Identifying a crystal with a specified bulk modulus among crystals of space group P3m1 that contain selenium

We sought the crystal among 12 crystals of space group P3m1 that contain selenium whose bulk modulus is 33 GPa, within 1 GPa. The bulk modulus was calculated for one candidate at a time with rVV10 in the unnamed plane-wave code.

The table below lists the volume per atom of each candidate, taken from earlier calculations.

```
candidate,volume per atom (Å³)
Zr4Te7Se,31.086
Mo4Te7Se,25.874
Zr2Te3Se,30.324
VW3Se2S6,19.115
MoSnSeS3,21.998
Pt4Se3SO4,15.568
Mo2Te3Se,25.181
Bi5SbTe7Se2,34.325
GeSnSeS3,22.846
Ti4Te3Se3S2,24.275
ZrSnSeS3,24.259
W3MoSe2S6,19.250
```

Among crystals of space group P3m1 that contain selenium, a larger volume per atom mostly goes with a lower bulk modulus, according to earlier results. We use this to guide the search. The first candidate was VW3Se2S6, with a bulk modulus of 56 GPa. The value was too high. The next candidate, Mo4Te7Se, has a larger volume per atom of 25.874 Å³, and it gave 41 GPa. A linear estimate from the last two results places the target near a volume per atom of 29.479 Å³. The closest remaining candidate is Zr2Te3Se (30.324 Å³), which gave 33 GPa. It is therefore the crystal that was looked for. The search required three runs.